# Search among crystals that contain lead for a given density

Among 14 crystals that contain lead, one with a density of 4.4 g/cm³, within 0.1 g/cm³, is sought. Each candidate gets its own PET-MAD-S 1.6 calculation in UPET 0.3.1.

The mean atomic mass is already known for every candidate and is listed below.

| candidate | mean atomic mass (u) |
|---|---|
| CdPb2SeS2 (P3m1) | 111.65 |
| TiSnPb2O6 (I4/m) | 67.70 |
| ZnPb3Se4 (R-3m) | 125.36 |
| LaPb2PS6 (C2/m) | 77.66 |
| SnPbB12 (P4/mmm) | 32.55 |
| Pb4TeSe2S (C2/m) | 143.30 |
| Li8PbO6 (R-3) | 23.91 |
| ZnCdSnPbAs4 (I-4) | 100.42 |
| MgSnPb3S5 (I4mm) | 92.49 |
| Sr2Al3Ge3PbH3 (R3) | 57.02 |
| SnPb2TeSe2 (I4/mmm) | 136.44 |
| SnPbTeS (Cm) | 121.39 |
| WMoPb2O8 (I-4) | 68.52 |
| SnPbI2F2 (P4mm) | 102.95 |

In crystals that contain lead, mean atomic mass is a useful guide, since earlier results mostly pair a higher mean atomic mass with a higher density.

First candidate: SnPbI2F2, with a density of 6.4 g/cm³. Since the value is too high, SnPbB12 is tried next for its lower mean atomic mass of 32.55 u. It gives 5.2 g/cm³. That is too high, so the next candidate should have a lower mean atomic mass: Li8PbO6, with 23.91 u, which gives 4.3 g/cm³. This is the crystal sought, and the search ends.